At what biaxial strain in the (001) plane does the volume per atom of GaAs (zinc blende) reach 22.66 Å³, within 0.01 Å³? Calculations with CHGNet 0.3.0+D3(BJ) in the chgnet package answer this. Runs are possible only at 0, +1.5, +3 and +4.5 %.

Start at 0 %. This gives 22.38 Å³. The result is too low, and stretching a crystal usually gives it more volume. So +1.5 % is the next setting. It yields 22.49 Å³. A linear estimate from the last two points gives about +3.8 %. We run the closest available setting, +4.5 %, and get 22.66 Å³. Close enough to the target of 22.66 Å³. The search ends after three runs.

All runs described above appear below, in order.

| strain (%) | volume per atom (Å³) |
|---|---|
| 0 | 22.38 |
| 1.5 | 22.49 |
| 4.5 | 22.66 |